Among 15 single layers that contain selenium, a crystal with an electron affinity of 4.54 eV within 0.06 eV is sought. The candidates are calculated one after another with rev-vdW-DF2 in Quantum ESPRESSO 7.5.

The following table lists the candidates together with their band gap, taken from earlier calculations.

| candidate | band gap (eV) |
|---|---|
| Sb4Te5Se | 0.6 |
| Sn3Se2S4 | 0.9 |
| CdPSe3 | 1.3 |
| Sb4Te3Se3 | 0.3 |
| Ga2SeS | 2.1 |
| ZrHf2Se5S | 0.6 |
| Bi2Se3 | 0.9 |
| WMoTe2Se2 | 1.3 |
| Mg2Al2Se5 | 1.4 |
| Sc2Ge2Se5 | 1.0 |
| GaSe | 1.9 |
| ZrSe2 | 0.4 |
| AlIn2Se3 | 1.8 |
| ZrHfSe3S | 0.5 |
| WMoSe4 | 1.5 |

Earlier results indicate that, within single layers that contain selenium, the electron affinity mostly falls as the band gap rises: those with a larger band gap have a smaller electron affinity. The search was directed on this basis.

Calculation of GaSe as the first candidate yields 4.16 eV. To raise the result, a crystal with a smaller band gap is selected: WMoSe4 (1.5 eV). Its calculation yields 3.92 eV. The rule of thumb is not borne out by WMoSe4, whose result lies further from the target. Factors other than the band gap are evidently involved, and further candidates are calculated. To raise the result, a crystal with a smaller band gap is selected: Sn3Se2S4 (0.9 eV). Its calculation yields 5.46 eV. The result lies above the target. Accordingly, Mg2Al2Se5, whose band gap of 1.4 eV is larger, is calculated next and gives 3.79 eV. The value is too low, and Sc2Ge2Se5, having a smaller band gap of 1.0 eV, is therefore examined. It gives 5.09 eV. To lower the result, a crystal with a larger band gap is selected: CdPSe3 (1.3 eV). Its calculation yields 4.50 eV. This crystal meets the target within the tolerance and is thus the one being looked for.